# Search over the pressure for a target minimum direct gap of ScInO3 (R3c)

The aim is a minimum direct gap of 5.68 eV for ScInO3 (R3c), within 0.03 eV. The pressure required is searched for with GLLB-SC in GPAW. The crystal structures had been relaxed beforehand with PBEsol. Calculations are available for 0, 5, 10, 15 and 20 GPa only.

Starting at 0 GPa, a value of 5.22 eV is obtained. A value that is too low was obtained in the first run, which used the extreme setting. Only one side is therefore left, and 10 GPa is run next, giving 5.59 eV. The direction was correct, though the target was not yet reached. At 15 GPa, further along, 5.74 eV is obtained. The results for the neighbouring settings 10 GPa and 15 GPa bracket the target of 5.68 eV, and no setting in between is available. Neither is within the tolerance. 15 GPa is closest, with 5.74 eV. By linear interpolation the target corresponds to about 13.0 GPa.